The question here is which of 10 crystals that contain niobium has a density of 4.55 g/cm³, within 0.30 g/cm³, with the density calculated for one candidate at a time at the HISS level in the unnamed code.

The mean atomic mass of every candidate is already known and is listed in the following table.

| candidate | structure | mean atomic mass (u) |
|---|---|---|
| NbS | NiAs type | 62.48 |
| KNbO3 | R3m | 36.00 |
| TaNbCN | R3m | 74.97 |
| NbRu3 | P6_3/mmc | 99.03 |
| Nb2Fe3Mo | R-3m | 74.88 |
| TaNbW2 | Heusler | 160.38 |
| TaNb | R-3m | 136.93 |
| NbN | NiAs type | 53.46 |
| NbSi2 | Fddd | 49.69 |
| Nb2V3Mo | R-3m | 72.43 |

The choice of candidates was guided by earlier results for crystals that contain niobium, in which a higher mean atomic mass is mostly accompanied by a higher density.

1. The first calculation, for TaNb, returns 12.40 g/cm³.
2. The value lies above the target, which points to a candidate whose mean atomic mass is lower. For NbN, with 53.46 u, the result is 8.56 g/cm³.
3. As the result exceeds the target, the search turns to a crystal with a lower mean atomic mass, namely KNbO3 (36.00 u), and obtains 4.70 g/cm³.

This crystal is therefore the one that was sought, and the search ended there.